Using ABINIT 10.8.3 with PW91, we locate the pressure at which Cd5Te3Se2 (I-4m2) reaches a band gap of 0.45 eV to within 0.01 eV. The crystal structures come from a prior relaxation with PBE. The available settings are limited to 0, 1, 3 and 4 GPa.

A first run at 4 GPa gives a value of 0.60 eV. Since the first run starts from the edge of the range and gives too high a value, the search can only move one way. The run with 1 GPa follows and gives 0.45 eV. This satisfies the tolerance, and the search concludes.